Mean nearest-neighbour distance of Al2Ga4As3N3 (P3m1) as a function of biaxial strain in the (0001) plane

At which biaxial strain in the (0001) plane does the mean nearest-neighbour distance of Al2Ga4As3N3 (P3m1) reach 2.087 Å, within 0.001 Å? r2SCAN calculations in VASP 6.6.1 are used to find out. Runs are available only at -3, -2, -1 and 0 %.

Run 1 at 0 %: 2.096 Å. The current value is too high, and stretching a crystal usually moves its atoms apart. This points to -2 % as the next setting. It gives 2.090 Å. A straight line through the last two runs reaches the target at about -3.0 %. The nearest available setting, -3 %, gives 2.087 Å. This is within the tolerance, and the search ends.